Finding a crystal with a chosen transverse speed of sound among crystals of space group P-3m1

There are 10 crystals of space group P-3m1 to choose from. We want one whose transverse speed of sound is 3.46 km/s, within 0.07 km/s, and we calculate one candidate at a time with SevenNet-l3i5 in SevenNet.

Before we begin, it helps to see what is known. Earlier calculations give the following volumes per atom for the candidates.

```
candidate    volume per atom (Å³)
CrCoTe2                     19.82
AlGaCu2O4                   10.77
Gd8SeS3O8                   17.61
AlInCu2O4                   12.15
Ba3SrMn4O12                 13.21
ZnCoTe2                     20.14
Ba3Zr2HfO9                  15.22
Co3Ni2Ru                    11.45
Ag8OF3                      15.51
Ba2SrHf3O9                  14.63
```

Among crystals of space group P-3m1, a larger volume per atom has mostly gone with a lower transverse speed of sound in earlier results. This helps us decide which candidate to try.

The search opens with Ag8OF3, whose transverse speed of sound turns out to be 1.50 km/s. That is too low, so next we pick a crystal with a smaller volume per atom: AlGaCu2O4, at 10.77 Å³. It gives 3.40 km/s. We are now within the tolerance, so this is the crystal the search was meant to find.